## Finding the biaxial strain in the (001) plane at which Si2GeN4 (Pm) has the desired mean nearest-neighbour distance

This search concerns Si2GeN4 (Pm): which biaxial strain in the (001) plane brings its mean nearest-neighbour distance to 1.7669 Å, within 0.0006 Å? Each run is a calculation with PBE in VASP 6.6.1. The runs are restricted to the settings -0.8, 0, +0.8 and +1.6 %. Intermediate values cannot be computed.

At 0 %, the first calculation yields 1.7629 Å.

The value obtained is too low. Physically, stretching a crystal usually moves its atoms apart. The search accordingly proceeds to +1.6 %, with a result of 1.7713 Å.

By a linear estimate from the last two runs, the target lies near +0.76 %. The closest available setting, +0.8 %, gives 1.7671 Å.

The result lies within the tolerance of the target value, so the search is complete after three runs.